To find the share of Zr replaced by Hf giving Zr3CN2 (I4/mmm) a density of 7.046 g/cm³ (tolerance 0.300 g/cm³), a series of PET-MAD-S 1.6 calculations was carried out in UPET. Runs can be carried out at 0, 33.3, 50, 83.3 and 100 %, and nowhere in between.

The search begins at 50 %, which gives 10.087 g/cm³.

This lies above the target. To establish the direction, a second run is carried out at 83.3 %, which gives 12.236 g/cm³.

On a linear estimate from the two latest runs, the target lies near 3 %. The nearest setting is 0 %, giving 6.963 g/cm³.

The target is met at 0 %, where the value is 6.963 g/cm³. The search took three runs.